## Search among crystals of two elements for a given minimum direct gap

One candidate at a time, LDA calculations in GPAW are used to find which of 16 crystals of two elements reaches a minimum direct gap of 1.014 eV, to within 0.100 eV. Geometries: relaxed earlier with r2SCAN.

The mean atomic mass, already known, is listed for each candidate:

```
candidate,structure,mean atomic mass (u)
Lu2Te3,R-3c,147
MgO,wurtzite,20
Li3P,P6_3/mmc,13
GeO2,P6_222,35
AuF,I4_1/amd,108
MgO,P4_2/mnm,20
PbTe,rock salt,167
BAs,R-3m,43
ZrO2,P4_2/mnm,41
SiGe7,P-4m2,67
ZrSe2,Pca2_1,83
MgS,NiAs type,28
NaN3,R-3m,16
TiO2,rutile,27
MgS,wurtzite,28
GaP,P4_2/mnm,50
```

In earlier results for crystals of two elements, the minimum direct gap is mostly smaller where the mean atomic mass is higher. This was taken as a guide for the search among crystals of two elements.

First run, ZrO2: minimum direct gap 3.494 eV. Since the result is too high, Lu2Te3 follows, its mean atomic mass being higher at 147 u. It gives 1.233 eV. By the linear estimate, the mean atomic mass should be about 157 u. Nearest among the remaining crystals: PbTe, 167 u, giving 0.681 eV. End of search, target 1.014 eV. The mean atomic mass of the wanted crystal is placed between 147 u and 167 u by the results so far and by the guiding rule. None of the remaining candidates has a mean atomic mass in this interval. Of the crystals computed, Lu2Te3 came closest, with 1.233 eV.